**Searching among single layers for a target minimum direct gap**

Among 11 single layers, a crystal is sought with a minimum direct gap of 0.8 eV, within a tolerance of 0.1 eV. The minimum direct gap of each candidate is calculated in turn with LDA, using GPAW 26.7.0.

The table below lists the mean nearest-neighbour distance of each candidate, taken from earlier calculations.

| candidate | mean nearest-neighbour distance (Å) |
|---|---|
| GaInSe2 | 2.527 |
| Sn2SeS | 2.611 |
| NbSbC2 | 2.067 |
| CuI | 2.550 |
| AlN | 1.789 |
| TaReSe4 | 2.498 |
| ZnCd3F8 | 2.117 |
| HfNb2MoSe4S4 | 2.475 |
| ScAlSe3 | 2.427 |
| Ge2Sb2S5 | 2.635 |
| SnTe | 2.872 |

Among single layers, a larger mean nearest-neighbour distance has in earlier results mostly gone together with a smaller minimum direct gap. The search draws on this tendency.

For GaInSe2, the first candidate, the calculation yields 1.7 eV. Being too high, this value points to a crystal with a larger mean nearest-neighbour distance. SnTe, with 2.872 Å, is calculated next and gives 0.5 eV. The result lies below the target. A candidate with a smaller mean nearest-neighbour distance is therefore selected, namely Ge2Sb2S5, at 2.635 Å, and its calculation yields 0.6 eV. Since the value falls short of the target, the next candidate should have a smaller mean nearest-neighbour distance. The choice falls on Sn2SeS (2.611 Å), which gives 1.0 eV. On the basis of the results obtained so far and the criterion that guided the search, the desired crystal would be expected to have a mean nearest-neighbour distance between 2.611 Å and 2.635 Å. None of the remaining candidates falls within this interval, and the search therefore ends without a match. The closest result was that of Sn2SeS, at 1.0 eV.